## Search over biaxial strain in the (10-10) plane for a wanted density of WMoN2 (P3m1)

Calculations with PBEsol in VASP were used to find the biaxial strain in the (10-10) plane at which WMoN2 (P3m1) has a density of 12.943 g/cm³, within 0.010 g/cm³. No runs can be made at settings other than -1.5, -1, -0.5 and 0 %.

The first run, at 0 %, gave 12.866 g/cm³. Because the result so far was too low and stretching a crystal usually lowers its density, -1 % was chosen next. It gave 13.029 g/cm³. A linear estimate from the last two runs puts the target at about -0.47 %, so the nearest setting available, -0.5 %, was used next. It gave 12.948 g/cm³. With this result the target of 12.943 g/cm³ is reached within the tolerance, and the search was ended after three runs.